A minimum direct gap of 1.29 eV, to within 0.10 eV, is sought among 14 crystals that contain selenium. One candidate at a time is calculated with HSE06@PBE in GPAW 26.7.0. The crystal structures were relaxed beforehand with PBEsol. For each candidate, the mean atomic mass is available in advance, as shown below.

```
candidate	mean atomic mass (u)
Cd2SeS (Cm)	83.96
CaSe (rock salt)	59.52
BiSbTe2Se (Cm)	132.98
KSeCN (Pbcm)	36.02
ZnSe (wurtzite)	72.18
Zn3Hg3SeS5 (P3m1)	86.43
MgBeSe2 (P3m1)	47.81
In2HgSe4 (I-4)	106.59
MgHgSe2 (P3m1)	95.71
CsMgAgSe2 (P-4m2)	84.61
Cd7HgTe2Se6 (Amm2)	107.28
NaLiBi2Se4 (P4mm)	95.47
MgZn5Se6 (Pmm2)	68.75
NaAsTeSe (P3m1)	76.12
```

Earlier results for crystals that contain selenium show that a higher mean atomic mass mostly goes with a smaller minimum direct gap. This is used to guide the choice of candidates.

For NaLiBi2Se4, the first candidate, a minimum direct gap of 0.46 eV is calculated. Since the result is too low, a lower mean atomic mass is required. The candidate Cd2SeS (83.96 u) gives 1.69 eV. A straight line through the last two results puts the target at a mean atomic mass of about 87.70 u. Of the candidates left, Zn3Hg3SeS5 comes nearest, at 86.43 u. It gives 1.35 eV. The search is ended here, since this crystal is the one sought. It was found after three runs.